The target is a mean nearest-neighbour distance of 2.15 Å, within 0.03 Å, among 14 crystals that contain indium. Calculations with PW91 in SIESTA were done for one candidate at a time. The following table lists the known mean atomic mass of each candidate.

```
candidate          mean atomic mass (u)
Ga2InP3 (P3m1)                    57.86
GaIn3Sb3As (Pmm2)                106.80
AlIn4Sb5 (I-4)                   109.51
In5As2P3 (R3m)                    81.69
Sc4AlInRu2 (Pmmm)                 65.47
Y2Al5InN8 (R-3m)                  33.72
AlIn2Sb2P (P3m1)                  88.52
ScInN2 (P3m1)                     46.95
In3SbAsP (Pm)                     95.35
InP (wurtzite)                    72.90
V3InO6 (R3)                       36.36
ScInN2 (P4/mmm)                   46.95
Al2In2AsP3 (Cm)                   56.43
Sr3InN3 (P6_3/m)                  59.96
```

Earlier results for crystals that contain indium show that those with a higher mean atomic mass mostly have a larger mean nearest-neighbour distance, and this was used to guide the choice of candidates.

1. The search started with AlIn2Sb2P, giving a mean nearest-neighbour distance of 2.66 Å.
2. Since the result is too high, I moved to ScInN2 (P3m1), whose mean atomic mass is lower at 46.95 u, and this gives 2.13 Å.

This is close enough to 2.15 Å to meet the tolerance, so this crystal is the one that was wanted.